Tuning the strain normal to the plane of Sc2NbVAl4Sb4 (C222) by biaxial strain in the (010) plane

To determine the biaxial strain in the (010) plane that gives Sc2NbVAl4Sb4 (C222) a strain normal to the plane of -0.509 % (within 0.090 %), I performed calculations with MACE-MPA-0 in MACE 0.3.16. The available data are limited to the settings -1.6, -0.8, +0.8 and +1.6 %.

A first calculation at -0.8 % yields 0.468 %. It is known that a crystal that is stretched in a plane usually gets thinner across it. With the current value too high, this points me towards +0.8 %, where the result is -0.449 %. This lies within the tolerance of the target, so I end the search here, after two runs.